We look for the share of Ge replaced by Si that brings the bulk modulus of Ge (diamond) to 62 GPa, with a tolerance of 1 GPa, using PBE calculations in VASP 6.6.1. Calculations are possible at 0, 12.5, 50, 87.5 and 100 %, but not at any setting in between.

A first run at 0 % yields 59 GPa.

At the extreme setting the value is too low. With no setting further out to try, the search has to continue on the opposite side, and 12.5 % is the next candidate. Its result is 62 GPa.

That is within the tolerance, so the search finishes after two runs.